The band gap of AlBN2 (P3m1) as a function of thickness of a film with (11-20) faces

For AlBN2 (P3m1), which thickness of a film with (11-20) faces brings the band gap to 2.44 eV, give or take 0.04 eV? We find out by running PBE in CP2K. The geometries come from an earlier relaxation with PBEsol. Calculations can be done at 4.3, 5.7, 7.1 and 8.6 Å and at no other settings.

At 8.6 Å, the first result is 2.68 eV. We started at the edge of the range and landed too high. From here the search can only go one way, so we try 5.7 Å. This gives 2.30 eV. The runs at 5.7 Å and 8.6 Å fall on either side of the target. A run at 7.1 Å, in between, gives 2.43 eV. This is within the tolerance, and no further runs are needed.